Setting the maximum atomic spin moment of Hf2Nb2CrN5 (I4/mmm) by biaxial strain in the (001) plane

The maximum atomic spin moment of Hf2Nb2CrN5 (I4/mmm) depends on the biaxial strain in the (001) plane. Target: 3.039 μB, tolerance 0.009 μB. Each run is a PBE calculation in CP2K 2026.2. Geometry relaxation was done with a different method, PBEsol, before these calculations. The calculations cover -2.4, 0, +1.2 and +2.4 %. No other settings are available.

Run 1 at 0 % gives 3.015 μB. Too low. The direction is not yet known. A probe at +2.4 % gives 3.089 μB. The last two points, joined by a straight line, hit the target near +0.8 %. Next run: +1.2 %. Result: 3.044 μB. This is within the tolerance. The search ends after three runs.